At which biaxial strain in the (0001) plane the volume per atom of GaIn2BiP2 (P3m1) comes to 26.881 Å³, within 0.030 Å³, is settled here by calculations with PBEsol in VASP 6.6.1. Only the settings -1.5, -1, -0.5 and 0 % were available for the runs.

With 0 % as the first setting, the result is 27.278 Å³.

It is known that stretching a crystal usually gives it more volume. With the present value too high, the next run therefore uses -0.5 %, which yields 27.087 Å³.

A straight line through the last two runs reaches the target at about -1.04 %. The nearest available setting is -1 %, and it gives 26.900 Å³.

Since this result is close enough to the target of 26.881 Å³, the search ends.